The aim is to find the biaxial strain in the (0001) plane at which the band gap of Sn3N4 (P6_3/m) equals 0.655 eV to within 0.010 eV. Calculations were performed with SCAN in VASP. Within this data set, the setting takes the values -3, -2, -1 and 0 % only.

At 0 %, the first calculation yields 0.431 eV. An end setting was used first and its value is too low. Only one side is left to search, and -2 % comes next, with 0.599 eV.

A straight line through the last two runs reaches the target at about -2.7 %. The nearest available setting is -3 %, which gives 0.651 eV. This meets the target within the tolerance, so the search terminates.